For InSb (zinc blende), the thickness of a film with (110) faces that gives a band gap of 0.376 eV, within 0.030 eV, is sought with LDA calculations in VASP. Runs can be made at 4.6, 9.1, 13.7 and 18.2 Å and at no other settings.

The search starts at 9.1 Å and gets 0.672 eV. The value exceeds the target, and the right direction is not yet clear. At 4.6 Å, the result is 1.005 eV. The value moved away from the target, so the search turns to 13.7 Å: 0.526 eV. Going further in the same direction, to 18.2 Å, gives 0.376 eV. The result lies within tolerance, and the search is complete after four runs.